Which of 13 crystals that contain caesium has a band gap of 3.6 eV, within 0.3 eV, is examined here with GLLB-SC in GPAW 26.7.0, the band gap being calculated for one candidate at a time. The geometries used here had been obtained beforehand by relaxation with PBEsol.

Each candidate's mean atomic mass, already known, is given in the table below.

| candidate | mean atomic mass (u) |
|---|---|
| Cs2TeCl6 (Fm-3m) | 67.35 |
| Cs3Sb (Fm-3m) | 130.12 |
| CsPb2Cl5 (I4/mcm) | 90.57 |
| Cs2HgO2 (I4/mmm) | 99.68 |
| CsReO4 (I4_1/amd) | 63.85 |
| Cs2YAgCl6 (Fm-3m) | 67.53 |
| CsAgO (I4/mmm) | 85.59 |
| Cs4TiSnCl12 (P4/mmm) | 62.42 |
| Cs2NaYCl6 (Fm-3m) | 59.04 |
| CsH (rock salt) | 66.96 |
| CsF (rock salt) | 75.95 |
| Cs2SnCl6 (Fm-3m) | 66.36 |
| CsKHfF6 (P3m1) | 51.61 |

In earlier results for crystals that contain caesium, crystals with a higher mean atomic mass were mostly found to have a smaller band gap, and this was taken into account in choosing the next candidate.

A value of 5.5 eV is found for the first candidate, CsH. To lower the result, a crystal with a higher mean atomic mass is selected: CsAgO (85.59 u). Its calculation yields 3.7 eV. This crystal meets the target within the tolerance and is thus the one being looked for.